This search addresses the strain along [1-100] under uniaxial stress at which SiO2 (P3_221) attains a uniaxial stress of 1.058 GPa (tolerance 0.200 GPa), using DFTB+ 25.1 at the non-SCC DFTB level. Calculations were restricted to -3, -1.5, +1.5 and +3 %.

At -1.5 %, a value of -0.957 GPa is obtained. The current value was too low. Given that more stretching needs more tensile stress, a run at +1.5 % was carried out, and 0.947 GPa was found. The result falls within the tolerance, and the search was terminated at this point.